# Adjustment of biaxial strain in the (0001) plane to obtain a given minimum direct gap in Si4SnC5 (P3m1)

The aim is to find the biaxial strain in the (0001) plane for which Si4SnC5 (P3m1) has a minimum direct gap of 2.14 eV, to within 0.01 eV. Calculations with PBEsol, carried out in Quantum ESPRESSO 7.5, serve this purpose. For this purpose, computations are limited to the values -0.8, 0, +0.8 and +1.6 %.

An initial calculation at 0 % yields 2.11 eV. As the value is too low and the direction of change is not yet known, a second run at +0.8 % is performed, with a result of 2.14 eV. The value falls within the accepted tolerance, which brings the search to an end after two runs.